Target: a transverse strain of -0.988 % for GdCo3B2 (P6/mmm), within 0.100 %. Setting varied: strain along [0001] under uniaxial stress. Method: PBEsol in VASP 6.6.1. Values are available at -3, -1.5, +1.5 and +3 %. Other settings have no entries.

First run: at -1.5 %, 0.483 %. So far the result is too high. We know that a crystal that is stretched in one direction usually shrinks across it. This points to +1.5 %, which gives -0.482 %.

The last two runs give a linear estimate of about +3.1 %. The next run is at +3 %, the nearest available setting. It gives -0.956 %. That is within the tolerance. In total the search took three runs.

The table below lists all runs described above, in the order they were made.

| strain (%) | transverse strain (%) |
|---|---|
| -1.5 | 0.483 |
| 1.5 | -0.482 |
| 3 | -0.956 |